The search covers 8 crystals that contain silicon for an effective hole mass of 1.8 mₑ, within 0.1 mₑ. Each candidate is run separately with PBEsol in VASP 6.6.1. Each candidate's band gap, taken from earlier calculations:

```
candidate,structure,band gap (eV)
Si3SnC2,P321,0.8
Ti2SiSnO8,Cmm2,1.6
Cd2SiGeAs2P2,C2,0.7
Si10Ge5Sn,P1,0.4
Zn4SiGe2SnN8,P1,1.7
Si3PbC4,Pmm2,0.8
Si3GeO8,P3m1,4.7
SnSiO4,P2_1/c,2.1
```

Since a larger band gap has mostly meant a larger effective hole mass for crystals that contain silicon in earlier results, the next candidate is picked by its band gap.

The first candidate, Si10Ge5Sn, gives 0.2 mₑ. To go up, the next choice is Si3GeO8, whose band gap of 4.7 eV is larger. It gives 1.8 mₑ. This crystal is the one the search was looking for.